Search log for Ti3SiC2 (P6_3/mmc): which biaxial strain in the (0001) plane gives a strain normal to the plane of -0.91 %, with a tolerance of 0.09 %? Each point is a PBE calculation in GPAW. Available settings for the runs: -1.6, -0.8, +0.8 and +1.6 %, and no others.

First run at -0.8 %: 0.45 %.

Current result is too high, and a crystal that is stretched in a plane usually gets thinner across it. That points to +1.6 %, which comes out at -0.91 %.

This meets the tolerance. Search finished.